### Selecting from films with (11-20) faces that contain sulfur by electron affinity

The target is an electron affinity of 4.32 eV, within 0.07 eV, among 12 films with (11-20) faces that contain sulfur. Each candidate is calculated separately with LDA in VASP 6.6.1. Before these calculations, all structures had been relaxed with PBEsol. Earlier calculations supply the following values of band gap:

| candidate | crystal structure | film | band gap (eV) |
|---|---|---|---|
| KBiS2(11-20) | – | 10 Å, K at the surface | 1.130 |
| Al2CS(11-20) | R3m | 6.9 Å | 1.072 |
| Ge3TeSeS(11-20) | P3m1 | 4.0 Å | 0.814 |
| Cd5Se2S3(11-20) | R3m | 8.4 Å | 1.437 |
| K3Na2Bi5S10(11-20) | – | 10 Å, Na at the surface | 1.035 |
| Pb2SeS(11-20) | P3m1 | 4.2 Å | 1.201 |
| K3Ag2Bi5S10(11-20) | – | 10 Å, Ag at the surface | 0.680 |
| Zn2SeS(11-20) | P3m1 | 3.9 Å | 2.854 |
| Y2SO2(11-20) | P-3m1 | 5.6 Å | 1.966 |
| Zn5Se2S3(11-20) | R3m | 7.7 Å | 2.265 |
| Hg2TeS(11-20) | P3m1 | 8.8 Å | 0.788 |
| NaBiS2(11-20) | R-3m | 4.0 Å | 2.216 |

The choice is guided by earlier results for films with (11-20) faces that contain sulfur: where the band gap is larger, values of electron affinity are mostly lower. For K3Ag2Bi5S10(11-20), the first candidate, the electron affinity is 4.86 eV. This is above the target. A candidate with a larger band gap should help, and Pb2SeS(11-20) has one, at 1.201 eV. Its result is 3.79 eV. By a straight line through the last two points, the target lies at a band gap near 0.943 eV. The closest candidate left, K3Na2Bi5S10(11-20) at 1.035 eV, yields 3.98 eV. Through the last two results, a straight line meets the target near a band gap of 0.738 eV. Hg2TeS(11-20), with 0.788 eV, is closest of those left and gives 4.72 eV. Linear estimate from the last two results: a band gap of about 0.922 eV. Next is Ge3TeSeS(11-20), nearest at 0.814 eV, giving 4.16 eV. The results so far and the rule that guided the search place the wanted band gap between 0.788 eV and 0.814 eV, but no untried candidate falls in that range. The closest result, after five runs, was that of Ge3TeSeS(11-20), at 4.16 eV.